We search 10 films that contain sodium for one with an ionisation energy of 4.71 eV, within 0.20 eV. Each candidate is calculated in turn with PBE0@PBE in GPAW. All calculations start from structures relaxed with PBE. From earlier calculations, the candidates have the following band gaps.

```
candidate           crystal structure                     film  band gap (eV)
NaYS2(11-20)                     R-3m                    4.0 Å           4.89
NaBiSeS(100)                   Pmn2_1                    6.3 Å           2.55
NaYF4(11-20)                     R-3m                    3.9 Å           9.41
NaSbO3(10-11)                     R-3                   18.0 Å           4.18
NaSrP(10-10)                    P-62m                   20.0 Å           1.87
Cs3Na6B3Se2O7(100)                  –   9 Å, Se at the surface           3.44
Na2LiGaAs2(110)                  Cmce                    9.2 Å           1.97
K3Na2Cl5(110)                       –  11 Å, Na at the surface           5.98
Na2HgO2(110)                   I4/mmm                    7.4 Å           4.25
NaHClF(11-20)                     R3m                   10.2 Å           6.92
```

For films that contain sodium, earlier results suggest that the band gap and the ionisation energy tend to rise together. That helps in choosing which candidate to try.

First we calculate K3Na2Cl5(110) and obtain 7.77 eV. Since the value is too high, we move to NaBiSeS(100), which has a smaller band gap (2.55 eV). The result is 5.37 eV. This is too high, so we go to a crystal with a smaller band gap: NaSrP(10-10), whose band gap is 1.87 eV. It gives 3.52 eV. From the last two results, a linear estimate suggests a band gap of about 2.31 eV. We take Na2LiGaAs2(110), the nearest remaining crystal at 1.97 eV, and get 4.81 eV. So this is the crystal that matches the target of 4.71 eV, and the search ends.